### Screening crystals that contain beryllium for a target band gap

The task is to find, among 14 crystals that contain beryllium, a crystal whose band gap is 4.97 eV, with a tolerance of 0.20 eV. Each candidate is calculated in turn using PBEsol in VASP. The table below gives the mean atomic mass of each candidate, which is known in advance.

```
candidate,structure,mean atomic mass (u)
BeS,NiAs type,21
BeF2,P3_121,16
CaBeO2,I-42d,20
ZnBeCdSe3,P3m1,71
Be4SO3,Imma,15
Mg3Be3Cd2S8,Cmm2,36
Be2Pb2AsP3,R3m,75
K2Be2AsP,P-6m2,34
Be2Hg3Se4S,I-4m2,97
BePbAs2,R3m,92
LiMnBe3Au3,R3,85
ZnBeO2,I-42d,27
Be2Si2As3P,Pm,41
Zn3BeTe4,P3m1,89
```

Within crystals that contain beryllium, earlier calculations suggest that a higher mean atomic mass usually comes with a smaller band gap. That tendency guides which candidate is tried next. Starting with BeS, we obtain a band gap of 1.41 eV. The result is below the target. We therefore move to a lower mean atomic mass and take BeF2 (16 u), which gives 8.38 eV. Assuming a straight line through the last two results gives an estimated mean atomic mass of 18 u. Of the candidates still open, CaBeO2, with 20 u, is closest. It gives 4.85 eV. Since this agrees with 4.97 eV, the crystal sought has been found, after three runs.